**Target minimum optical phonon frequency: a search among crystals with the half-Heusler structure**

Which of the 16 crystals with the half-Heusler structure has a minimum optical phonon frequency of 202.8 cm⁻¹, to within 6.0 cm⁻¹? The minimum optical phonon frequency is calculated for one candidate at a time with PBEsol in SIESTA 5.4.2. The candidates and their bulk modulus, as found in earlier calculations, are as follows.

```
candidate  bulk modulus (GPa)
TiAlAu                    133
LiMgBi                     32
HfInAu                    128
TiInAu                    128
ZnAgSb                     78
KInSn                      26
InNiSn                     97
TiPtSi                    178
VCoSi                     214
MgCdGe                     56
InAuSn                     78
HfAlCu                    130
CaLiBi                     29
HfAlPd                    130
HfPtSi                    176
HfCoSi                    171
```

Earlier results for crystals with the half-Heusler structure show that those with a higher bulk modulus mostly have a higher minimum optical phonon frequency, and this guides the choice of the next candidate.

For the first candidate, KInSn, the result is 118.2 cm⁻¹. The last result is short of the target, so the search moves to HfInAu, which has a higher bulk modulus (128 GPa). It returns 141.1 cm⁻¹. Since the value is too low, TiPtSi is tried next because of its higher bulk modulus of 178 GPa. Its result is 258.5 cm⁻¹. From the last two results, a linear estimate places the target at about 154 GPa in bulk modulus. Among those left, HfCoSi is nearest, with 171 GPa, and returns 197.6 cm⁻¹. That matches the target within the tolerance, and the search stops.